Among 8 crystals of three elements, one with a longitudinal speed of sound of 3.318 km/s, within 0.200 km/s, is sought. Candidates are calculated one at a time with PET-OMAD-S in UPET 0.3.1.

Earlier calculations give the following values of mean nearest-neighbour distance for the candidates:

| candidate | mean nearest-neighbour distance (Å) |
|---|---|
| TaW3N4 (Amm2) | 2.178 |
| TiMo2N3 (P2/m) | 2.096 |
| ZrNb2B6 (R-3m) | 2.009 |
| AgAuSn (I4/mmm) | 2.777 |
| BaSrO2 (P-6m2) | 2.616 |
| TiMo3C4 (C2/m) | 2.138 |
| Si5Ge6Sn (Pm) | 2.408 |
| Zn4Te3Se (P-4m2) | 2.569 |

Among crystals of three elements, those with a larger mean nearest-neighbour distance have mostly had a lower longitudinal speed of sound in earlier results, and the choice of candidates follows this.

For TiMo3C4, the first candidate, the longitudinal speed of sound is 8.024 km/s. Since the value is too high, the search moves to a larger mean nearest-neighbour distance: AgAuSn (2.777 Å), giving 3.178 km/s. The result is within the tolerance, and this crystal is the one sought.